For VMnC2 (P-6m2), the density should reach 6.744 g/cm³, within 0.004 g/cm³. The task is to find the strain along [0001] under uniaxial stress at which this happens. Each run is an LDA calculation in GPAW. The set of possible settings is -3, -2, -1 and 0 %, and no others can be run.

A first run is made at 0 %. It gives 6.686 g/cm³. So far the result is too low. Since stretching a crystal usually lowers its density, the next setting should be -1 %. The run with -1 % gives 6.716 g/cm³.

Following a straight line through the last two points, the target lies near -1.9 %. The next run is therefore at -2 %. It gives 6.746 g/cm³. This value is close enough to 6.744 g/cm³. No further runs are needed.